We seek, among 15 crystals that contain indium, one with a minimum direct gap of 0.83 eV (tolerance 0.05 eV). Candidates are calculated one by one with r2SCAN+D3(BJ)-ATM in the unnamed plane-wave code. The following table lists the mean nearest-neighbour distance for each candidate, taken from earlier calculations.

| candidate | structure | mean nearest-neighbour distance (Å) |
|---|---|---|
| Ga2In2Se3S | P3m1 | 2.5237 |
| InS | P6_3mc | 2.5220 |
| GaInS2 | R3m | 2.4295 |
| In2Ag2SeS3 | C2 | 2.5031 |
| Ga2InN3 | P6_3mc | 1.9666 |
| AlGa2InP4 | Amm2 | 2.3779 |
| Sc7InN8 | C2/m | 2.2250 |
| Al2Ga2InN5 | Imm2 | 1.9413 |
| Ga3InTeSe3 | P3m1 | 2.5281 |
| In2AsP | P-4m2 | 2.5777 |
| Ga3InAsP3 | Amm2 | 2.3836 |
| ScInN2 | P3m1 | 2.1135 |
| InHO | Fddd | 2.0221 |
| ZnIn2S4 | P6_3mc | 2.4371 |
| Al2InSb3 | Cm | 2.6834 |

Among crystals that contain indium, a larger mean nearest-neighbour distance has mostly gone with a smaller minimum direct gap in earlier results, and we use this to choose. The first candidate is Ga3InAsP3. Its minimum direct gap comes out at 1.38 eV. The value is too high. Moving to a larger mean nearest-neighbour distance, In2AsP (2.5777 Å) gives 0.59 eV. From the last two results, a straight line places the target at about 2.5187 Å in mean nearest-neighbour distance. We take InS (2.5220 Å) and obtain 1.26 eV. The linear estimate for the mean nearest-neighbour distance is about 2.5577 Å. The nearest candidate left is Ga3InTeSe3 (2.5281 Å), giving 0.82 eV. We have found the crystal matching 0.83 eV, after four runs.